## The biaxial strain in the (001) plane at which CuO (P4_2/mmc) attains a prescribed volume per atom

The aim is to find the biaxial strain in the (001) plane at which the volume per atom of CuO (P4_2/mmc) reaches 11.419 Å³ within 0.020 Å³. Each run uses PBE in SIESTA 5.4.2. Only the settings -0.8, 0, +0.8 and +1.6 % are available for calculation.

A first calculation at 0 % gives 11.304 Å³. The search has so far given a value that is too low. We used the fact that stretching a crystal usually gives it more volume to choose the next setting. That setting is +1.6 %. The result is 11.533 Å³. From a straight line through the last two results, the target lies at about +0.80 %. The next run is at +0.8 % and gives 11.419 Å³. This is within the tolerance. The search is complete.